This experiment searches 11 crystals of space group P-6m2 for an elastic constant C33 of 119 GPa, allowing 20 GPa either way. Each candidate is calculated separately with PBEsol, using VASP.

Earlier calculations give the mean nearest-neighbour distance for every candidate, as the following table shows.

| candidate | mean nearest-neighbour distance (Å) |
|---|---|
| Pt3Ru5 | 2.639 |
| BaCdPt | 2.963 |
| W2SiGe | 2.517 |
| Rb2Mg2I3Br3 | 2.981 |
| TiTaSi2 | 2.648 |
| Ca2BrCl3 | 2.664 |
| Sc2CuAgO4 | 1.977 |
| CsSr2AsI2 | 3.346 |
| NbMoN2 | 2.182 |
| Y4P2Se3 | 2.779 |
| Nb2WCN2 | 2.183 |

Earlier results for crystals of space group P-6m2 show that those with a larger mean nearest-neighbour distance mostly have a lower elastic constant C33. This guides the choice of the next candidate.

Rb2Mg2I3Br3 is calculated first, and its elastic constant C33 is 33 GPa. Because the last result falls short of the target, Y4P2Se3 is taken next for its smaller mean nearest-neighbour distance of 2.779 Å. Its result is 122 GPa. This crystal is the one that was looked for, so the search ends here.